A crystal with a volume per atom of 26.412 Å³, within 0.500 Å³, was sought among 16 crystals of space group Cm. The volume per atom was calculated for one candidate after another with rev-vdW-DF2 in VASP. For each candidate, the mean atomic mass, which was known beforehand, is given in the following table.

| candidate | mean atomic mass (u) |
|---|---|
| Pt3TeSe4S | 118 |
| Ga3In3Se4S2 | 78 |
| GeSn3O4 | 62 |
| Ga4Te2SeS | 81 |
| Ga4TeSeS2 | 69 |
| VWMoS6 | 58 |
| Ga3Sb3As4P2 | 78 |
| PtSn2Se5S | 95 |
| Sn6Se11S | 90 |
| Sn8Te5S3 | 105 |
| Ge2BiSb3S8 | 70 |
| ZrSn3Te8 | 122 |
| ZrHfTaS6 | 71 |
| Ga3InS4 | 57 |
| Re2Se3S | 107 |
| MnBeAsCl | 44 |

In the search, use was made of earlier results for crystals of space group Cm, which show that a larger volume per atom is mostly found together with a higher mean atomic mass.

The first candidate taken was Sn8Te5S3, and its volume per atom came out as 29.884 Å³. The result exceeded the target, and Sn6Se11S, whose mean atomic mass was 90 u, was chosen for its lower mean atomic mass. It gave 25.927 Å³. With this value the target of 26.412 Å³ is reached within the tolerance, and this crystal was taken as the answer after two runs.